Tuning Li (bcc) to a chosen mean nearest-neighbour distance by varying the biaxial strain in the (001) plane

This search asks which biaxial strain in the (001) plane gives Li (bcc) a mean nearest-neighbour distance of 2.9748 Å, within 0.0009 Å. The calculations are done with WC in SIESTA 5.4.2. Runs can be done at -4.5, -3, -1.5 and 0 %, but not at any setting in between or beyond.

The search begins at 0 %, with a result of 2.9665 Å. Starting at one end of the range gave a value below what we want. From here the search can only go one way, so we try -1.5 %. The result is 2.9666 Å. The direction was right, but the step fell short. Continuing to -4.5 % gives 2.9839 Å. From a straight line through the two latest results, the target should be reached at about -2.9 %. Running at -3 %, the nearest option, gives 2.9749 Å. This lies within the tolerance, and we stop here after four runs.